### Finding a target Young's modulus among crystals that contain oxygen

The goal is to find, among 10 crystals that contain oxygen, one with a Young's modulus of 87.52 GPa ± 9.00 GPa. Each candidate is calculated with MACE-MPA-0 in MACE 0.3.16. The formation energy of each candidate is known from earlier calculations:

| candidate | structure | formation energy (eV/atom) |
|---|---|---|
| CsLiTa2O6 | Fm-3m | −2.6012 |
| ScTiSO6 | P312 | −2.2768 |
| Li6PbO5 | I4mm | −1.7456 |
| IrRu3O8 | Cmmm | −1.1157 |
| Cu3AgO2 | R-3m | −0.4370 |
| HfSiO4 | F-43m | −3.1898 |
| MgScGa3CdO8 | R3m | −2.2941 |
| MgSiO3 | R-3 | −2.8580 |
| KBiO3 | R-3 | −1.3533 |
| AlGa2InO6 | R3 | −2.1788 |

Previous results for crystals that contain oxygen show formation energy and Young's modulus moving in opposite directions in most cases, with a higher formation energy usually paired with a lower Young's modulus. This guides the selection.

We start with CsLiTa2O6. Its Young's modulus comes out as 272.92 GPa. That is too high, so a crystal with a higher formation energy comes next: IrRu3O8, with a formation energy of −1.1157 eV/atom. It gives 214.07 GPa. Since the value is too high, we choose Cu3AgO2, whose formation energy is higher at −0.4370 eV/atom. The result is 14.99 GPa. The search was aimed at 87.52 GPa and is now closed without a result. Going by the results and the rule used to pick candidates, the formation energy should lie between −1.1157 eV/atom and −0.4370 eV/atom. No untried candidate sits in that interval. The best approach came from Cu3AgO2, with 14.99 GPa.